Of 12 crystals that contain aluminium, I want the one whose effective electron mass is 0.731 mₑ, within 0.020 mₑ. Calculations with PBEsol in FLEUR are done for one candidate at a time. These calculations start from structures relaxed earlier with PBE.

Earlier calculations provide the minimum direct gap for all candidates, listed here.

```
candidate    structure  minimum direct gap (eV)
AlN           wurtzite                      4.0
LaScAl2O6          R32                      3.8
Al4P3N           P-43m                      0.5
AlInO3          I4/mcm                      0.7
ScAl2InN4         P3m1                      1.6
AlGaAg2O4        P-3m1                      2.0
LaLuAl2O6        I-42m                      3.8
InAlN2            R-3m                      2.1
AlH3              R-3c                      2.1
Al3Sb2As          P3m1                      0.3
Al3InO6             R3                      3.5
Sc3Al3Ga2N8       P3m1                      2.6
```

For crystals that contain aluminium, those whose minimum direct gap is larger have mostly had an effective electron mass that is larger as well, according to earlier results. That guides which candidate comes next.

I start with AlGaAg2O4, which gives 0.364 mₑ. Too low, so I pick Sc3Al3Ga2N8, whose minimum direct gap is larger at 2.6 eV. Its result is 0.289 mₑ. The result for Sc3Al3Ga2N8 goes against the guide, so minimum direct gap cannot be the only factor. The search continues from here. Since the value is too low, a larger minimum direct gap is needed. LaLuAl2O6 has 3.8 eV and gives 0.728 mₑ. The search is complete after three runs, since this crystal is the one that was looked for.